Target minimum optical phonon frequency: a search over crystals that contain tellurium

Target: a minimum optical phonon frequency of 78.0 cm⁻¹, within 1.0 cm⁻¹, among 12 crystals that contain tellurium. Candidates are computed one by one using LDA in GPAW 26.7.0.

The volume per atom of each candidate is known from earlier calculations and listed below.

| candidate | volume per atom (Å³) |
|---|---|
| ZnHg3Te4 (P-4m2) | 31.46 |
| ZnCdTeSe (R3m) | 26.83 |
| HgZnTe2 (R3m) | 29.89 |
| CdSnTeSe (Pmm2) | 26.45 |
| LiInTe2 (P3m1) | 30.66 |
| GeTe (R3m) | 25.32 |
| Cd3HgTe2Se2 (Pmm2) | 29.89 |
| BeCd2Te2S (I-4m2) | 25.67 |
| CdHgTeS (P3m1) | 28.45 |
| SnPbTe2 (R-3m) | 31.14 |
| GaAuTe2 (P3m1) | 29.26 |
| Cd2TeSe (P3m1) | 29.72 |

Earlier results for crystals that contain tellurium show that those with a larger volume per atom mostly have a lower minimum optical phonon frequency, which guides the choice.

For Cd3HgTe2Se2, the first candidate, the result is 23.4 cm⁻¹. Since the value is too low, we pick GeTe with its smaller volume per atom (25.32 Å³) and obtain 77.7 cm⁻¹. That is within tolerance. This crystal is the one looked for, and the search ends.